This search goes through 11 crystals that contain oxygen to find one with a volume per atom of 11.1 Å³, within 0.1 Å³. The volume per atom is calculated with MS-PBEl in VASP, one candidate at a time. As a starting point, the known mean atomic mass of every candidate is listed in the table below.

| candidate | structure | mean atomic mass (u) |
|---|---|---|
| CeSnO4 | P4/nmm | 54 |
| ZrO2 | fluorite | 41 |
| BaSc2SnO6 | P4/mmm | 44 |
| ZrSn3O8 | I-42m | 48 |
| Sr2CuAuO4 | C2/m | 62 |
| AgGeBO4 | I-4 | 36 |
| ScZnGaO4 | R3m | 35 |
| AlGa2Ag3O6 | C2/m | 49 |
| BaAl2SnO6 | P4/mmm | 41 |
| TiGeO4 | I-4m2 | 31 |
| Zr3SnO8 | I-42m | 43 |

What do earlier results for crystals that contain oxygen tell us? Mostly, a higher mean atomic mass goes together with a larger volume per atom, and we will let this guide the choice.

As a first try, Zr3SnO8 gives 11.6 Å³. Because the result is too high, we choose ZrO2, whose mean atomic mass of 41 u is lower. Its result is 11.1 Å³. Here we have found the crystal we wanted, after two runs.